The aim is the biaxial strain in the (001) plane giving GdFePt (Imma) a volume per atom of 18.312 Å³, within 0.030 Å³, found by PBE calculations in VASP. The runs are restricted to -1.2, 0, +1.2 and +2.4 %.

At 0 % the result is 17.920 Å³.

With the current value too low, the search moves to +2.4 %, because stretching a crystal usually gives it more volume. This setting gives 18.319 Å³.

This meets the target within the tolerance and concludes the search.